Here I looked for the share of O replaced by P that gives ZrHfTi2O8 (Cmm2) a lattice parameter b of 6.84 Å, allowing a deviation of 0.05 Å. All runs used PBEsol in Quantum ESPRESSO. Since the calculations can only be done at 0, 3.12, 6.25 and 12.5 %, the question really comes down to which of these settings gets closest.

A first run at 3.12 % gives 6.94 Å.

Too high so far. To see which way the value moves, a second run was made at 6.25 %, with the result 7.33 Å.

That step went the wrong way, so the next run is at 0 %, on the other side. It gives 6.67 Å.

Between 0 % and 3.12 % there is no setting left to try, and neither result is within the tolerance of the target. The target, 6.84 Å, lies between them. The nearest result is that of 3.12 %, 6.94 Å, and a linear interpolation puts the crossing at about 2.0 %.